Runs with BLYP in VASP determine at which shear strain between [1-100] and [11-20] the minimum direct gap of SiC (P6_3mc) comes to 3.603 eV, within 0.010 eV. Before the calculations, each structure was relaxed with HSE06. Runs can be made at 0, +1.5, +3 and +4.5 % and at no other settings.

At 0 %, the first run yields 3.659 eV. With the value of the first run too high at the extreme setting, the search can proceed in one direction only. It continues with +3 %, giving 3.536 eV. The last two runs, joined by a straight line, point to about +1.4 %. The nearest setting, +1.5 %, gives 3.601 eV. The result is within tolerance, which ends the search after three runs.